### Searching crystals of space group P4/mmm that contain cobalt for a given density of states near the Fermi level

Target: a density of states near the Fermi level of 0.26 states/eV per atom, give or take 0.02 states/eV per atom. Candidates: 13 crystals of space group P4/mmm that contain cobalt. Method: HSE06 in the unnamed plane-wave code, one crystal per run.

The mean atomic mass is known for all candidates. Here it is:

```
candidate	mean atomic mass (u)
Nb5Co4W	88.4
Ta3Co2Cu	120.7
Al3Co2Ru	50.0
Nb3Co2Cu	76.7
TiAl5Co	34.5
NbAl5Co4	46.4
Al4CoNi3	42.9
NbCo2Rh	78.4
In4CoPd	104.1
In2Co	96.2
Al4GaCo5	47.2
TiAlCo2	48.2
CoAuSn4	121.8
```

Earlier results for crystals of space group P4/mmm that contain cobalt show that those with a higher mean atomic mass mostly have a higher density of states near the Fermi level. That guides the choice here. The first run, for Al4CoNi3, gives 0.21 states/eV per atom. Too low. So next a crystal with a higher mean atomic mass: TiAlCo2, whose mean atomic mass is 48.2 u. It gives 0.45 states/eV per atom. On a straight line through the last two points, the target needs a mean atomic mass of roughly 44.0 u. Nearest among those left: NbAl5Co4, at 46.4 u. It gives 0.27 states/eV per atom. That settles it. This crystal is the one looked for.